Selecting one of the crystals that contain germanium by its minimum direct gap

A crystal with a minimum direct gap of 3.646 eV, within 0.200 eV, is sought among 11 crystals that contain germanium. One candidate at a time is calculated with HSE06 in VASP 6.6.1. Earlier calculations provide the mean nearest-neighbour distance for every candidate. The following table collects these values.

```
candidate  structure  mean nearest-neighbour distance (Å)
GeS2          P3_121                                2.223
Sc2Ge2O7        C2/m                                1.802
SiGe          P6_3mc                                2.398
MgGeN2         I-42d                                1.917
GeS2        P4_12_12                                2.201
Si3Ge3N8          C2                                1.757
Ge2TeSe          R3m                                2.726
GeO2              P1                                1.733
SiGeO4           I-4                                1.636
SiGe           P-6m2                                2.389
SiGe6O8        F-43m                                1.819
```

Among crystals that contain germanium, a larger mean nearest-neighbour distance mostly goes with a smaller minimum direct gap. This is known from earlier results. We use it to choose the next candidate.

For SiGe (P-6m2), the first candidate, the minimum direct gap is 1.463 eV. The result is below the target. A smaller mean nearest-neighbour distance is chosen next: MgGeN2, with 1.917 Å, which gives 4.054 eV. The result is above the target. A larger mean nearest-neighbour distance is chosen next: GeS2 (P4_12_12), with 2.201 Å, which gives 3.462 eV. The result agrees with the target of 3.646 eV within the tolerance. This crystal is the one looked for.